The band gap of MgZnO2 (P4/mmm) should come to 3.25 eV (tolerance 0.02 eV). The biaxial strain in the (001) plane is varied, and each setting is calculated with G0W0@PBE in VASP. The crystal structures were relaxed beforehand with PBEsol. Runs can be done only at -0.75, 0, +0.75 and +1.5 %.

Beginning with -0.75 %, the value comes out at 3.47 eV. First run used the outermost setting, and the value was too high. That leaves settings on one side only. Next: +0.75 %, which gives 3.24 eV. That is within the tolerance of the target, so the search stops here. Exactly 3.25 eV lies at about +0.685 % by interpolation between runs.